**Finding the strain along [0001] under uniaxial stress that sets the density of AgBiO3 (R-3)**

We wish to know the strain along [0001] under uniaxial stress at which the density of AgBiO3 (R-3) comes to 8.17 g/cm³, give or take 0.01 g/cm³. Calculations with r2SCAN, carried out in the unnamed code, will settle the question. Runs are available at 0, +1.2, +2.4 and +3.6 % only, so the answer must be sought among these settings.

The opening run is made at 0 %, and it returns 8.23 g/cm³. As the current value is too high and stretching a crystal usually lowers its density, the search moves to +2.4 %. This gives 8.13 g/cm³. A straight line through the last two runs reaches the target at about +1.4 %. The nearest available setting is +1.2 %, which gives 8.18 g/cm³. This is within the tolerance, so the search stops here.